## Finding the biaxial strain in the (001) plane that gives BiSCl (Pnma) a desired volume per atom

We next determine the biaxial strain in the (001) plane that gives BiSCl (Pnma) a volume per atom of 25.498 Å³, within 0.030 Å³, through a series of PBE+D3(BJ) calculations in VASP 6.6.1. Runs are available at -1.5, 0, +1.5 and +3 % and at no other settings.

The first run, at 0 %, gives 25.279 Å³. The value so far is too low. Since stretching a crystal usually gives it more volume, the next run moved to +1.5 %, which gave 25.480 Å³. The value 25.480 Å³ at +1.5 % is close enough to 25.498 Å³, which completes the search in two runs.